# Matching a wanted bulk modulus within a set of crystals that contain aluminium

Target: a bulk modulus of 79 GPa, with a tolerance of 7 GPa. Candidates: 16 crystals that contain aluminium. Each is calculated in turn with PBEsol in VASP. The table below lists the formation energy for each candidate, taken from earlier calculations.

```
candidate,formation energy (eV/atom)
AlGa5BiAs5 (P3m1),-0.2238
Al4Sb3P (R3m),-0.1661
AlTlAsP (R3m),-0.1209
LaYAl2O6 (P4/mmm),-3.3925
Al3NiCu2 (P4/mmm),-0.3649
Al4RuOs3 (Im-3m),-0.4397
Sc2AlInN4 (C2/m),-1.2549
LiAlGe (half-Heusler),-0.3034
Hf2AlN (R-3m),-1.1520
SrAlSnH (P3m1),-0.4881
Nb2Al3Pt (P6_3/mmc),-0.6909
Al3Cd (P-6m2),0.0632
Al3SbAs3P (Pm),-0.2015
Al5AsP4 (I-4),-0.5448
Al2RhIr (P4/mmm),-1.0220
TaAlNiRu (P4mm),-0.4513
```

The choice is guided by earlier results for crystals that contain aluminium, where a higher formation energy mostly went along with a lower bulk modulus.

1. For TaAlNiRu, the first crystal calculated, the bulk modulus is 211 GPa.
2. The value is above the target. A higher formation energy is therefore sought, and Al3Cd (0.0632 eV/atom) is calculated next, giving 75 GPa.

That matches the target within the tolerance. This crystal is the one we were looking for.